Screening crystals of four elements by their effective hole mass

Which of 14 crystals of four elements has an effective hole mass of 0.833 mₑ, within 0.050 mₑ? To find out, we calculate the effective hole mass with r2SCAN+rVV10 in VASP, one candidate at a time. The structures themselves come from an earlier relaxation with rev-vdW-DF2, not from the method used for the properties. The table below lists the minimum direct gap for each candidate, taken from earlier calculations.

| candidate | structure | minimum direct gap (eV) |
|---|---|---|
| Ge2BiAsTe5 | P3m1 | 0.36 |
| ZrSn3Se5S3 | P3m1 | 1.22 |
| GeBi3SbSe7 | P3m1 | 0.43 |
| Ge2Sb2Se2S3 | P3m1 | 0.34 |
| BePb4Se4S | I4mm | 0.96 |
| ScGeBiTe4 | R3m | 0.83 |
| PtSnP2Se6 | C2 | 0.86 |
| GeSb2Te2S2 | R3m | 0.60 |
| SnBiSbTe4 | R3m | 0.40 |
| GeSnPb2S4 | Pm | 1.17 |
| Sr2Pb2SO3 | Fmm2 | 0.84 |
| Ge2SbSe2I3 | Cmcm | 1.15 |
| SnPbSeS | Amm2 | 0.96 |
| W3MoSe7S | P3m1 | 1.28 |

For crystals of four elements, earlier results show that the minimum direct gap and the effective hole mass mostly rise together, so that a larger minimum direct gap goes with a larger effective hole mass. We used this trend to pick the next candidate.

1. We begin the search with Ge2Sb2Se2S3 and obtain an effective hole mass of 0.175 mₑ.
2. That lies below the target, so we move to ScGeBiTe4, which has a larger minimum direct gap of 0.83 eV. The calculation gives 0.200 mₑ.
3. This is too low, so we next take a crystal with a larger minimum direct gap: ZrSn3Se5S3, whose minimum direct gap is 1.22 eV. It gives 0.848 mₑ.

This is the crystal we were looking for, so the search ends here after three runs.